Required pressure for a target lattice parameter c in Ge3Sn3As8 (R-3m)

We need the pressure that brings the lattice parameter c of Ge3Sn3As8 (R-3m) to 18.613 Å, within 0.010 Å. Runs are made with r2SCAN+D3(BJ)-ATM in the unnamed plane-wave code. The run grid is fixed at 0, 0.5, 1 and 2 GPa. Points between these settings cannot be run.

Start at 0 GPa. Result: 18.716 Å. It is known that pressure usually shortens the lattice parameters. The value is too high, so 0.5 GPa is the next setting. It gives 18.661 Å.

A linear estimate puts the target near 0.94 GPa. The run at 1 GPa, the nearest available, gives 18.607 Å. The run at 1 GPa gives 18.607 Å. This is within tolerance. Done in three runs.